# Finding the biaxial strain in the (0001) plane that gives Si5PbN8 (R-3m) the right volume per atom

The question is which biaxial strain in the (0001) plane gives Si5PbN8 (R-3m) a volume per atom of 9.64 Å³, within a tolerance of 0.02 Å³. Each step is a calculation with PBE, carried out in GPAW. Runs are available at -1.5, -0.75, 0, +0.75 and +1.5 % and at no other settings.

Starting at -0.75 %, the calculation returns 9.53 Å³. It is known that stretching a crystal usually gives it more volume. Since the value found so far is too low, the search shifts accordingly to +0.75 %, where the result is 9.76 Å³. A straight line through the last two runs reaches the target at about -0.03 %. The nearest available setting is 0 %, which gives 9.64 Å³. This is within the tolerance of the target value, so no further runs are needed.